Finding the pressure at which LiBr (rock salt) reaches a target minimum direct gap

We want the pressure at which LiBr (rock salt) has a minimum direct gap of 5.952 eV. A tolerance of 0.020 eV is allowed. The runs use LDA in FLEUR. The crystal structures were relaxed beforehand with PBEsol. Runs are possible only at 0, 5, 10, 15 and 20 GPa.

The first run is at 20 GPa. It gives 6.003 eV.

The first run used the setting at one end of the range, and its value came out too high. Only settings on one side remain, so 10 GPa is next. It gives 5.878 eV.

Draw a straight line through the last two points. It hits the target near 15.9 GPa. The next run is at 15 GPa and gives 5.946 eV.

The result lies within the tolerance, so the search is over.